**Searching among crystals that contain magnesium for a target minimum direct gap**

For a set of 12 crystals that contain magnesium, the task is to find one with a minimum direct gap of 1.756 eV, within 0.100 eV. Candidates are calculated one by one with HSE06 in VASP. Before these calculations, the structures were relaxed with a different method, PBEsol.

The mean atomic mass is already known for each candidate and is listed in the table below.

| candidate | structure | mean atomic mass (u) |
|---|---|---|
| MgPbSeS | R3m | 85.63 |
| MgCd3Te4 | P-43m | 108.99 |
| MgCdC2O6 | R-3 | 25.67 |
| MgZnHgS3 | P3m1 | 64.41 |
| BaMgHfTiO6 | F-43m | 48.40 |
| Mg3ZnO4 | Pm-3m | 25.29 |
| Mg2ZnCdTe4 | Cm | 92.10 |
| Mg2TiO4 | Imma | 22.92 |
| MgCdCu4Si2Se8 | Pm | 67.43 |
| Mg2TeS | P-4m2 | 52.07 |
| MgZnSe2 | P3m1 | 61.91 |
| MgCd3Se2S2 | Amm2 | 72.95 |

Earlier results for crystals that contain magnesium show that those with a higher mean atomic mass mostly have a smaller minimum direct gap. This was used to guide the choice of the next candidate.

1. We start with MgZnSe2, which gives a minimum direct gap of 2.805 eV.
2. Because this is too high, we move to a higher mean atomic mass and calculate MgCd3Se2S2, whose mean atomic mass is 72.95 u. This gives 2.241 eV.
3. A straight line through the last two results puts the target at a mean atomic mass of about 82.44 u. Of the remaining candidates, MgPbSeS comes nearest (85.63 u), and it gives 1.747 eV.

The search stopped here, since this crystal gives the required value within the tolerance.